Which of the crystals that contain magnesium has the wanted maximum zone-centre phonon frequency without LO shift

Which of 11 crystals that contain magnesium has a maximum zone-centre phonon frequency without LO shift of 331 cm⁻¹, within 20 cm⁻¹? The maximum zone-centre phonon frequency without LO shift is calculated for one candidate at a time with PBEsol in the unnamed code. The volumes per atom of the candidates come from earlier calculations. They are as follows.

| candidate | structure | volume per atom (Å³) |
|---|---|---|
| Mg3Ni3As4 | P-43m | 18.0 |
| MgHfN2 | P3m1 | 12.3 |
| MgCd3Te2Se2 | P3m1 | 30.8 |
| MgZn2Te3 | Imm2 | 29.7 |
| MgZnO2 | P-3m1 | 9.5 |
| Mg2Pb2TeSe3 | R3m | 33.8 |
| MgZr2As3Cl | P4/mmm | 21.6 |
| Mg2ZrTiO6 | I4mm | 13.3 |
| NaMgP | P6_3mc | 24.5 |
| MgFeO2 | P4/mmm | 9.8 |
| Mg5CdS6 | C2/m | 17.8 |

For crystals that contain magnesium, the maximum zone-centre phonon frequency without LO shift mostly falls as the volume per atom rises. Earlier results show this. The choice of the next candidate follows it.

First candidate: Mg3Ni3As4, with a maximum zone-centre phonon frequency without LO shift of 295 cm⁻¹. This is too low. A crystal with a smaller volume per atom is next: Mg5CdS6, with 17.8 Å³. It gives 333 cm⁻¹. This crystal is the one sought. The search ends.